Goal: find the biaxial strain in the (001) plane at which the strain normal to the plane of TaNbAl12Mo2 (Pmmm) reaches 1.4 %, within 0.1 %. Calculations with r2SCAN in VASP answer this. Possible settings: -3, -1.5, +1.5 and +3 % only.

The first run, at +3 %, gives -1.5 %. Next run: -1.5 %, chosen because the value is too low and a crystal that is stretched in a plane usually gets thinner across it. It gives 0.7 %.

A straight line through the last two runs reaches the target at about -2.9 %. The nearest available setting is -3 %, which gives 1.4 %. Target reached within the tolerance after three runs, so no further runs are needed.